### Li2ZrN2 (P-3m1): biaxial strain in the (0001) plane required for a target minimum direct gap

The biaxial strain in the (0001) plane is sought at which Li2ZrN2 (P-3m1) has a minimum direct gap of 2.26 eV, within 0.01 eV, using calculations with PBE in Elk 10.4.9. All structures used here had previously been relaxed with PBEsol. Calculations are available only at -1.6, -0.8, 0, +0.8 and +1.6 %.

Starting at 0 %, the result is 2.41 eV.

The value is too high, but one run cannot show the direction. A second run at −1.6 % gives 2.26 eV.

With this value inside the tolerance, no further runs are needed.